We have 9 crystals of space group C2/m and want one whose mean nearest-neighbour distance is 2.100 Å, plus or minus 0.030 Å. One candidate at a time, we calculate it with PBEsol in VASP. We start with the mean atomic mass, which is known for all of them.

```
candidate     mean atomic mass (u)
AlB5O                           14
Hf3SiO8                         58
Si4Sn                           46
NaSbS2                          52
YSc6InN8                        37
Li2LaAlO4                       30
Zr2HfMoN4                       64
Pt3Se4S2                       107
In2Ag2Au3Bi3                   166
```

The choice is guided by earlier results for crystals of space group C2/m, in which a higher mean atomic mass mostly came with a larger mean nearest-neighbour distance.

1. So we try Li2LaAlO4 first, and the mean nearest-neighbour distance is 1.902 Å.
2. We're under the target, so the next candidate should have a higher mean atomic mass. NaSbS2 has 52 u, and it comes out at 2.602 Å.
3. A linear estimate from the last two results points to a mean atomic mass of roughly 36 u. So we take YSc6InN8, whose mean atomic mass is 37 u, and get 2.231 Å.

So where does that leave us? Going by the results so far and the rule we used to steer the search, the crystal we want should have a mean atomic mass somewhere between 30 u and 37 u. None of the candidates we haven't tried yet falls in that window. The closest we got was YSc6InN8, at 2.231 Å, so after three runs this is where the search ends without a match.